**Search among crystals that contain magnesium for a target band gap**

Calculations with PBEsol in VASP 6.6.1 are run on 12 crystals that contain magnesium, one after the other, until one has a band gap of 1.36 eV within 0.07 eV.

Earlier calculations provide the formation energy for all candidates. They are listed here.

<table>
<tr><th>candidate</th><th>structure</th><th>formation energy (eV/atom)</th></tr>
<tr><td>MgAl2Se2S2</td><td>I4_1md</td><td>−1.0801</td></tr>
<tr><td>MgPbSeS</td><td>Pmm2</td><td>−0.8145</td></tr>
<tr><td>MgGeO2</td><td>Pmn2_1</td><td>−1.7540</td></tr>
<tr><td>MgZnCd3Te5</td><td>R3m</td><td>−0.4580</td></tr>
<tr><td>MgHfO3</td><td>R3c</td><td>−3.3050</td></tr>
<tr><td>Mg4HgSe2S3</td><td>R3m</td><td>−1.1000</td></tr>
<tr><td>Mg4CdO5</td><td>I4/mmm</td><td>−2.3957</td></tr>
<tr><td>Mg3Zn2SnO6</td><td>Cm</td><td>−2.0005</td></tr>
<tr><td>MgAuPt4</td><td>P-6</td><td>−0.3151</td></tr>
<tr><td>MgAg3</td><td>Cu3Au type</td><td>−0.1734</td></tr>
<tr><td>Mg2NiO3</td><td>Immm</td><td>−2.1131</td></tr>
<tr><td>Li2Mg2BiAs</td><td>P4mm</td><td>−0.5133</td></tr>
</table>

The choice is guided by earlier results for crystals that contain magnesium. In these, the band gap is mostly smaller where the formation energy is higher.

Mg3Zn2SnO6 is calculated first. The band gap is 1.08 eV.

This is too low. A crystal with a lower formation energy is next: Mg2NiO3, with −2.1131 eV/atom. It gives 1.34 eV.

This meets the target of 1.36 eV. The search ends here.